PBE calculations in VASP are used to find, among 12 crystals that contain indium, one with a volume per atom of 12.263 Å³. A result within 0.500 Å³ counts as a match. Candidates are calculated one by one. The mean atomic mass is available for all candidates before the search. The list follows.

| candidate | mean atomic mass (u) |
|---|---|
| In3B3Sb5As (P3m1) | 88.4 |
| Al3In3Co2Cu2 (Pm) | 67.0 |
| InCd2Ag4Sn (R-3m) | 111.2 |
| Al3Ga3In2N8 (P-4) | 39.5 |
| InAlSb2 (P-4m2) | 96.3 |
| AlIn3N4 (Pm) | 53.4 |
| MgZnIn4O8 (F-43m) | 48.4 |
| Ga2In2AsN3 (Cm) | 60.8 |
| Ga3In2P5 (Imm2) | 59.4 |
| LiIn (CsCl type) | 60.9 |
| Li2NdIn (Heusler) | 68.2 |
| Sc4AlIn2N7 (R3m) | 38.2 |

Among crystals that contain indium, those with a higher mean atomic mass mostly have a larger volume per atom. The search uses this as a guide.

1. The first run is for InCd2Ag4Sn. Its volume per atom is 20.696 Å³.
2. Above the target. The search turns to In3B3Sb5As, whose mean atomic mass is 88.4 u, a lower value. Its result is 24.051 Å³.
3. The run for In3B3Sb5As went the wrong way. The mean atomic mass evidently does not settle the outcome by itself. Because the last value is too high, the next candidate should have a lower mean atomic mass. MgZnIn4O8, at 48.4 u, is chosen and yields 13.249 Å³.
4. A linear estimate from the last two results gives a mean atomic mass of about 44.7 u. The closest remaining candidate is Al3Ga3In2N8, at 39.5 u. The result is 12.294 Å³.

The search ends with this crystal, after four runs. Its result is within the tolerance.